Which thickness of a hydrogen-capped film with (11-20) faces gives SiC (wurtzite) the electron affinity we want

This search looks for the thickness of a hydrogen-capped film with (11-20) faces that gives SiC (wurtzite) an electron affinity of 1.96 eV, within 0.02 eV. All runs use PBEsol in SIESTA 5.4.2. These calculations start from structures that had already been relaxed with r2SCAN. Runs can only be done at the following settings: 4.6, 6.2, 7.7 and 9.2 Å.

Starting at 9.2 Å, we get 2.35 eV.

With the first run at one end of the range and its value too high, the remaining choices all lie on one side. Running 7.7 Å gives 2.21 eV.

Right direction, but still short of the target. We continue to 4.6 Å and get 1.92 eV.

With 4.6 Å and 7.7 Å on either side of the target, 6.2 Å is the natural next step. It gives 1.97 eV.

This falls inside the tolerance, so the search is finished.